# Crystals of three elements screened by transverse speed of sound

The question is which of 15 crystals of three elements reaches a transverse speed of sound of 4.3 km/s to within 0.1 km/s. Candidates are calculated one after another with PET-OMAD-S in UPET 0.3.1.

For each candidate, the mean nearest-neighbour distance is already available from previous calculations, as follows.

| candidate | mean nearest-neighbour distance (Å) |
|---|---|
| RbZnF3 (cubic perovskite) | 2.224 |
| CdPbAs2 (Aem2) | 2.637 |
| Sc5In2N7 (Immm) | 2.226 |
| HfTaC2 (P-3m1) | 2.284 |
| V3B2C (Amm2) | 1.872 |
| ZnHgS2 (P3m1) | 2.374 |
| Ta2SiGe (Immm) | 2.577 |
| PdSbS (P2_13) | 2.510 |
| PtAsN (P2_13) | 1.990 |
| HgPb3F8 (Pm-3m) | 2.464 |
| InB3P4 (P-43m) | 2.089 |
| BaNbO3 (cubic perovskite) | 2.209 |
| Sc3GaPb (Pm-3m) | 2.706 |
| Zr5SiN8 (F-43m) | 2.008 |
| Si3Ge9Sn4 (P3m1) | 2.484 |

Earlier work on crystals of three elements shows that a larger mean nearest-neighbour distance is mostly found together with a lower transverse speed of sound, and this is used to direct the search. The search starts with Si3Ge9Sn4, which gives 2.5 km/s. The result falls short of the target. The next candidate therefore has a smaller mean nearest-neighbour distance: InB3P4 (2.089 Å), which gives 4.3 km/s. The crystal sought has thus been found, and the search is complete.